Runs with PBEsol in GPAW 26.7.0 were used to locate the biaxial strain in the (11-20) plane at which the volume per atom of SiGe3 (R3m) equals 21.947 Å³ to within 0.080 Å³. Calculations can only be done at -2.4, -1.2, 0, +1.2 and +2.4 %.

At 0 %, the first calculation gives 22.188 Å³. So far the value is too high. The next setting follows from the fact that stretching a crystal usually gives it more volume, which points to -2.4 %. Its result is 21.416 Å³. A straight line through the last two runs reaches the target at about -0.7 %. The nearest available setting is -1.2 %, which gives 21.791 Å³. The search ends without a match. The results for -1.2 % and 0 %, which are adjacent settings, bracket 21.947 Å³, yet both miss the tolerance. Best is -1.2 % with 21.791 Å³, and interpolating linearly gives about -0.7 %.

For reference, this is the full list of runs, in the sequence they were carried out:

```
strain (%)	volume per atom (Å³)
0	22.188
-2.4	21.416
-1.2	21.791
```